So here's the problem: for Sc2S3 (C2/m), what strain along [010] under uniaxial stress gives a uniaxial stress of −0.576 GPa, to within 0.100 GPa? We'll work it out with PBE calculations in SIESTA. We can only run the calculation at a fixed set of settings, namely -1, -0.5, +0.5 and +1 %.

At −1 %, the first calculation comes out at −1.096 GPa. The value so far is too low. We know that more stretching needs more tensile stress, so the next setting should lie on the side that corrects this. That points to −0.5 %, which gives −0.531 GPa.

So the result falls within the tolerance, and the search is finished after two runs. For exactly −0.576 GPa, interpolation between the runs gives a setting of about −0.540 %.